## Crystals of space group P3m1: picking a crystal by its bulk modulus

We search 9 crystals of space group P3m1 for a bulk modulus of 56 GPa within 8 GPa, computing one candidate at a time with PET-OMAD-S in UPET 0.3.1.

The following table shows, for each candidate, the mean nearest-neighbour distance that earlier calculations report.

```
candidate   mean nearest-neighbour distance (Å)
AlGa3SbAs3                               2.4774
Mg4TeSe2S                                2.5531
HgZnTe2                                  2.6840
ZnCd5SeS5                                2.4953
ZrHfWC3                                  2.2448
ScAl2Ga3N6                               1.9346
Hf2NbC2N                                 2.2392
AlGaIn2N4                                1.9757
Si3Ge2SnC2                               2.0787
```

Earlier results for crystals of space group P3m1 show that a larger mean nearest-neighbour distance mostly goes with a lower bulk modulus. We use this to choose the next candidate.

HgZnTe2 comes first, with a bulk modulus of 43 GPa.

To raise the value, you take Mg4TeSe2S, with a smaller mean nearest-neighbour distance (2.5531 Å), and obtain 45 GPa.

The result lies below the target. You move to a smaller mean nearest-neighbour distance and pick ZnCd5SeS5 (2.4953 Å), which yields 60 GPa.

That matches the target of 56 GPa, and the search ends after three runs.